# Finding the biaxial strain in the (001) plane that gives AgIrRu2 (Pmm2) the wanted in-plane stress

This section asks which biaxial strain in the (001) plane gives AgIrRu2 (Pmm2) an in-plane stress of −4.541 GPa, within 0.400 GPa. Each run is a PET-OMAD-S calculation in UPET. We can run calculations at -1, -0.5, +0.5 and +1 %, and at no other settings.

The first run, at +1 %, gives 4.038 GPa.
So far the value is too high. Since more stretching needs more tensile stress, the next run moves to the side that this points to, with +0.5 %, and gives 2.083 GPa.
A linear estimate through the two most recent results points to about −1.19 %. At −1 %, the nearest setting available, we get −4.626 GPa.
The result falls within the tolerance, which completes the search in three runs.

The runs discussed so far are gathered below, listed in the sequence in which they were done.

```
strain (%)  in-plane stress (GPa)
1                           4.038
0.5                         2.083
−1                         −4.626
```